Which of the 8 crystals that contain osmium reaches a bulk modulus of 181.75 GPa, within 3.00 GPa? The candidates are calculated in turn with PBEsol, using Quantum ESPRESSO.

For each candidate, the mean nearest-neighbour distance has already been calculated. These values are collected in the following table.

```
candidate  structure  mean nearest-neighbour distance (Å)
Ti3RuOs2       P-3m1                                 2.64
Al2NiOs       P4/mmm                                 2.54
SrCaOsH6       F-43m                                 1.92
OsP2            Pnnm                                 2.27
AlOs       CsCl type                                 2.59
OsP4          P2_1/c                                 2.21
OsAs2           Pnnm                                 2.44
Al2RuOs       P4/mmm                                 2.58
```

In earlier results for crystals that contain osmium, the mean nearest-neighbour distance and the bulk modulus mostly rise together: a larger mean nearest-neighbour distance goes with a higher bulk modulus. This is used to select the next candidate.

The search opens with Ti3RuOs2. Its bulk modulus is 256.62 GPa. The result exceeds the target. The next candidate therefore has a smaller mean nearest-neighbour distance: OsP2 (2.27 Å), which gives 228.15 GPa. This is too high, so a crystal with a smaller mean nearest-neighbour distance is chosen next: OsP4, with a mean nearest-neighbour distance of 2.21 Å. It gives 180.62 GPa. This crystal is therefore the one that was sought, and the search ends here.